**Finding the biaxial strain in the (0001) plane that gives GaBAsN (P-6m2) a chosen in-plane stress**

For GaBAsN (P-6m2), I searched for the biaxial strain in the (0001) plane that gives an in-plane stress of -5.0 GPa within 0.5 GPa, using calculations with rev-vdW-DF2 in Quantum ESPRESSO 7.5. My calculations are limited to the settings -1, -0.5, +0.5 and +1 %.

I started at -0.5 % and got -2.6 GPa. Because more stretching needs more tensile stress, and my value was too high, I tried -1 % next and obtained -5.3 GPa. Since this lies within the tolerance, I took it as the final result and stopped.